The question here is at which strain along [001] under uniaxial stress the transverse strain of AgMo5 (P2/m) reaches -0.697 %, within 0.070 %. I answered it with PBE calculations in VASP. Runs are possible only at the following settings: -2, -1, +1 and +2 %.

The first calculation is at -2 %. The result is 0.734 %.

So far the result is too high. Since a crystal that is stretched in one direction usually shrinks across it, the next setting should be +1 %. The run with +1 % gives -0.354 %.

A linear estimate from the last two runs puts the target near +1.9 %. The closest setting I can use is +2 %. The result there is -0.704 %.

This value is close enough to -0.697 %. No further runs are needed.